Target: volume per atom of ReMoS4 (P2_1/m) equal to 17.0 Å³, within 0.1 Å³. The pressure needed is found from rev-vdW-DF2 calculations in CP2K. Calculations can be carried out at 0, 2, 4 and 8 GPa and at no other settings.

Starting at 0 GPa, a value of 18.0 Å³ is found.
Result so far: too high. It is known that pressure lowers the volume per atom. Accordingly, 2 GPa was run next and gave 17.4 Å³.
By a straight line through the two latest results, the target lies at about 3.3 GPa. The run at 4 GPa, nearest to it, gives 16.9 Å³.
The value is within the tolerance, and the search was stopped here, after three runs.